## Strain along [0001] under uniaxial stress needed for the target mean nearest-neighbour distance of Ga5AsP2N2 (R3m)

Using PET-MAD-S 1.6 in UPET, we search for the strain along [0001] under uniaxial stress at which the mean nearest-neighbour distance of Ga5AsP2N2 (R3m) equals 2.121 Å within 0.001 Å. Only the settings -2, -1, 0, +1 and +2 % are available for runs.

At 0 %, the first run gives 2.129 Å.

So far the result is too high, and stretching a crystal usually moves its atoms apart. The search therefore moves to -1 %, giving 2.125 Å.

A linear estimate from the last two runs puts the target near -2.0 %. We run at -2 %, the closest available setting, and get 2.121 Å.

The result meets the target of 2.121 Å within tolerance, and the search is complete.